Matching a required net spin moment per atom within a set of crystals that contain gadolinium

We are looking for a net spin moment per atom of 1.34 μB, within 0.10 μB, among 10 crystals that contain gadolinium. The net spin moment per atom is calculated for one crystal at a time, with r2SCAN in VASP 6.6.1.

We start from the mean nearest-neighbour distance of the candidates, which earlier calculations provide:

```
candidate  structure  mean nearest-neighbour distance (Å)
KGdO2           R-3m                                 2.46
Gd2CuO4       I4/mmm                                 2.13
LaGdO3          P3m1                                 2.36
Gd2O3          P-3m1                                 2.31
GdRu2Ge2      I4/mmm                                 2.59
GdBi       rock salt                                 3.19
GdCd       CsCl type                                 3.26
GdMg       CsCl type                                 3.32
Gd2SeO2        P-3m1                                 2.45
Gd3InN         Pm-3m                                 2.64
```

Among crystals that contain gadolinium, a larger mean nearest-neighbour distance has mostly gone with a larger net spin moment per atom in earlier results, which tells us where to look.

1. As a first try we take GdBi. The calculated net spin moment per atom is 3.50 μB.
2. Since the result exceeds the target, the next candidate has a smaller mean nearest-neighbour distance. This is LaGdO3 (2.36 Å), which gives 1.40 μB.

That meets the target: LaGdO3 gives 1.40 μB, close enough to 1.34 μB. The search took two runs.